BaAg5 (P6/mmm): determination of the biaxial strain in the (0001) plane required for a specified strain normal to the plane

This memo sets out a search for the biaxial strain in the (0001) plane giving BaAg5 (P6/mmm) a strain normal to the plane of −1.085 % within 0.200 %, using PBEsol calculations in GPAW 26.7.0. For this study, calculations are possible at -1.6, -0.8, +0.8 and +1.6 % and at no other setting.

A first calculation at −1.6 % yields 1.570 %. It is known that a crystal that is stretched in a plane usually gets thinner across it. As the present value is too high, the next run uses −0.8 %, which returns 0.798 %.

A straight line through the last two runs suggests +1.15 %. The nearest setting that can be used is +0.8 %, giving −0.946 %. That lies within tolerance, and no further runs are needed.

A complete record of the runs, in order of execution, is given in the table below.

\begin{tabular}{lr}
\hline
strain (\%) & normal strain (\%) \\
\hline
-1.6 & 1.570 \\
-0.8 & 0.798 \\
0.8 & -0.946 \\
\hline
\end{tabular}